Target: a volume per atom of 13.37 Å³, within 0.10 Å³, among 8 crystals of space group C2/c that contain fluorine. Each candidate is calculated separately with PBE+U in VASP 6.6.1.

For all candidates the mean atomic mass is available in advance, as listed below.

| candidate | mean atomic mass (u) |
|---|---|
| KCo3F7 | 31.7 |
| BaGaNiF7 | 39.9 |
| BaAlNiF7 | 35.6 |
| BaInFeF7 | 44.1 |
| NiSnF4 | 42.2 |
| CsFeCoF6 | 40.2 |
| BaInNiF7 | 44.4 |
| LiFe3F7 | 28.0 |

In earlier results for crystals of space group C2/c that contain fluorine, mean atomic mass and volume per atom mostly rise together, with a higher mean atomic mass corresponding to a larger volume per atom. Candidates are chosen accordingly. BaInNiF7 is taken first. Result: 14.56 Å³. Too high. Moving to a lower mean atomic mass, BaGaNiF7 (39.9 u) is calculated next and gives 13.90 Å³. Linear estimate from the last two points: target at a mean atomic mass of about 36.3 u. Closest remaining candidate: BaAlNiF7, at 35.6 u. Result: 13.61 Å³. From the last two results, a linear estimate places the target at a mean atomic mass of about 32.0 u. The candidate nearest to this is KCo3F7, with a mean atomic mass of 31.7 u. It gives 13.34 Å³. This crystal satisfies the tolerance for the target value 13.37 Å³, which ends the search after four runs.